At which thickness of a film with (001) faces does the minimum direct gap of LiGaO2 (I4_1/amd) come to 2.16 eV, within 0.04 eV? We answer this with LDA calculations in VASP 6.6.1. Structures come from an earlier relaxation with PBEsol. Calculations can be run at 4.3, 6.4, 8.5 and 10.7 Å and at no other settings.

The first run, at 4.3 Å, gives 1.29 eV. Since the first run, at an extreme setting, came out too low, settings on only one side are left. Next: 8.5 Å, giving 2.05 eV. Still short of the target after a step in the right direction. The next run, at 10.7 Å, gives 2.15 eV. This is close enough to the target, and the search ends after three runs.